Among 12 crystals of three elements, one with a maximum zone-centre phonon frequency without LO shift of 992.3 cm⁻¹, within 20.0 cm⁻¹, is sought. Candidates are calculated one at a time with MACE-MPA-0 in MACE.

Earlier calculations supply the mean nearest-neighbour distance of the candidates, which the table below collects.

```
candidate  structure  mean nearest-neighbour distance (Å)
TiAlRh2       P4/mmm                                 2.64
BaNa2S2        P-3m1                                 2.92
AuBi2Sb2        Aea2                                 2.93
CsSe2O6        Fd-3m                                 2.03
WMoO6           Imma                                 1.85
W3MoSi8         P2/m                                 2.61
Ce2CoO4       I4/mmm                                 2.09
Li6MnCl8       Fm-3m                                 2.57
HfFeB          P-62m                                 2.32
NbAl2Pt        I-4m2                                 2.71
GaAlSb2       Pmc2_1                                 2.68
Tl2TeI6        Fm-3m                                 3.22
```

For crystals of three elements, earlier results show that a larger mean nearest-neighbour distance mostly goes with a lower maximum zone-centre phonon frequency without LO shift, and this guides the choice.

1. The search starts with BaNa2S2, which gives 211.4 cm⁻¹.
2. Since the result is too low, WMoO6 is taken next, with its smaller mean nearest-neighbour distance of 1.85 Å. It gives 986.3 cm⁻¹.

This crystal matches the target, and the search ends here.